The question is at which biaxial strain in the (0001) plane the volume per atom of CdTe (wurtzite) comes to 34.570 Å³, within 0.050 Å³. It was answered by calculations with PBEsol using VASP 6.6.1. Results can be obtained at -0.8, 0, +0.8 and +1.6 %, and at no other settings.

A first run was made at 0 % and gave 34.229 Å³.

The result up to this point was too low. This, together with the fact that stretching a crystal usually gives it more volume, led to +0.8 % being calculated next, and 34.569 Å³ was obtained. With this, the target was reached to within the tolerance after two runs in total.